We searched among 11 crystals of two elements for one with a maximum zone-centre phonon frequency without LO shift of 318 cm⁻¹, within 10 cm⁻¹, calculating the maximum zone-centre phonon frequency without LO shift with PBEsol in GPAW for one candidate at a time.

For each candidate, the mean nearest-neighbour distance obtained in earlier calculations is given in the table below.

| candidate | structure | mean nearest-neighbour distance (Å) |
|---|---|---|
| LiCl | wurtzite | 2.37 |
| WB2 | P6/mmm | 1.96 |
| Li3Zn | Fm-3m | 2.76 |
| TiBe | CsCl type | 2.52 |
| HfTe2 | CdI2 type | 2.86 |
| ZrCo2 | cubic Laves | 2.55 |
| FeRh | CsCl type | 2.58 |
| TiGa | P4/mmm | 2.78 |
| BeCo | CsCl type | 2.23 |
| Al2Ru | P-3m1 | 2.54 |
| MgSe | rock salt | 2.72 |

Earlier results for crystals of two elements link a larger mean nearest-neighbour distance to a lower maximum zone-centre phonon frequency without LO shift in most cases, and this tendency served as a guide in choosing among them.

For the first candidate, BeCo, we obtain a maximum zone-centre phonon frequency without LO shift of 543 cm⁻¹.

The value exceeds the target, and we therefore selected Al2Ru, whose mean nearest-neighbour distance of 2.54 Å is larger. Its calculation gives 350 cm⁻¹.

A straight line through the last two results puts the target at a mean nearest-neighbour distance of about 2.59 Å. Of the candidates left, FeRh comes nearest, with 2.58 Å. It gives 199 cm⁻¹.

This is below the target, so we turned to a crystal with a smaller mean nearest-neighbour distance, namely ZrCo2 (2.55 Å), which gives 321 cm⁻¹.

This crystal is therefore the one sought, and the search ended after four runs.